### Adjusting the share of Si replaced by Ge to set the shear modulus of Si (I4/mmm)

Calculations with r2SCAN in VASP were made to find at which share of Si replaced by Ge the shear modulus of Si (I4/mmm) would come to 48.9 GPa, with a tolerance of 0.5 GPa. Only the settings 0, 37.5, 62.5, 87.5 and 100 % were open to calculation.

The value obtained in the first run, at 100 %, was 40.5 GPa. A value that was too low came from the first run, which had used the outermost setting. This left settings on a single side, and the run with 62.5 % that came next gave 47.0 GPa. Moving further in the same direction, to 37.5 %, gave 49.0 GPa, since the last step had not gone far enough. This result met the target of 48.9 GPa within the tolerance, which ended the search after three runs.